# The band gap of crystals of space group I4/mcm and the search for a target value

In this section I try to find which of 12 crystals of space group I4/mcm has a band gap of 2.164 eV to within 0.100 eV, calculating the band gap of one candidate after another with HSE06@PBE in GPAW. The crystal structures used here had already been relaxed with PBEsol before these calculations were carried out. The following table gives the mean atomic mass of each candidate, which was known before the search.

```
candidate,mean atomic mass (u)
GaInO3,46.51
Ba3SiO5,57.79
KAgF4,37.16
Ba4NaBi3O,135.03
RbLuTe2,128.91
NaGaTe2,86.98
TlAgI2,141.51
NaGaSe2,62.66
InTlS2,95.83
LuTlTe2,158.64
AlInO3,37.96
NaGaS2,39.21
```

Since earlier results for crystals of space group I4/mcm show that a higher mean atomic mass generally comes with a smaller band gap, this was used as a guide in the search. I started with GaInO3, and its band gap comes out as 1.812 eV. Since the result is too low, I chose a crystal with a lower mean atomic mass next, namely AlInO3 (37.96 u), and it gives 2.108 eV. As this falls within the allowed deviation from 2.164 eV, this crystal is the one that was sought, and the search stopped here.